We had 15 crystals of space group Pmm2 that contain selenium and wanted one with a formation energy of -0.4930 eV/atom, give or take 0.0500 eV/atom. Each candidate took its own PBEsol calculation in Quantum ESPRESSO 7.5, one after the other.

Here is the volume per atom for each candidate, as known from earlier calculations.

| candidate | volume per atom (Å³) |
|---|---|
| ZnCd3Se4 | 26.59 |
| MgZnTeSe | 27.20 |
| SnPbTeSe | 30.45 |
| BeCdSeS | 20.42 |
| MgMnTeSe | 28.35 |
| KInSeO | 25.40 |
| MgHgTeSe | 30.47 |
| Zr2HfTiSe8 | 21.92 |
| TiPbSeO2 | 17.51 |
| ZrHfSe2O2 | 19.61 |
| KTlSeO | 27.03 |
| CdHgSeS | 26.82 |
| Cd6Te2SeS3 | 28.34 |
| LiBTeSe | 20.11 |
| MgZn5Se6 | 22.88 |

Among crystals of space group Pmm2 that contain selenium, earlier results showed a larger volume per atom mostly going with a higher formation energy, and that guided which candidate we picked.

Our first calculation was for Zr2HfTiSe8 and gave a formation energy of -0.9544 eV/atom. That was too low, so the next crystal had a larger volume per atom. It was KInSeO, with 25.40 Å³, and it gave -1.0695 eV/atom. KInSeO broke the rule of thumb and moved away from the target, so more than volume per atom was at play. The search went on. To bring the value up, the next pick had a larger volume per atom. It was SnPbTeSe, whose volume per atom was 30.45 Å³, and the result was -0.3713 eV/atom. With the result above the target, we chose MgMnTeSe, which had a smaller volume per atom at 28.35 Å³, and got -0.5249 eV/atom. So this crystal was the one, and the search ended.